### Si2GeSnO8 (Cmm2): the strain along [100] under uniaxial stress required for a given minimum direct gap

Calculations with PBEsol in Quantum ESPRESSO were used to find the strain along [100] under uniaxial stress at which Si2GeSnO8 (Cmm2) has a minimum direct gap of 2.280 eV, within 0.010 eV. No runs can be made at settings other than 0, +1.2, +2.4 and +3.6 %.

The first run, at +3.6 %, gave 2.209 eV. Since the first run already used an extreme setting and its value came out too low, the search could only continue in one direction. The next run was made at +1.2 %, which gave 2.348 eV.

A linear estimate from the last two runs puts the target at about +2.4 %, so the nearest setting available, +2.4 %, was used next. It gave 2.276 eV. This agrees with the target of 2.280 eV within the tolerance. In total, three runs were made.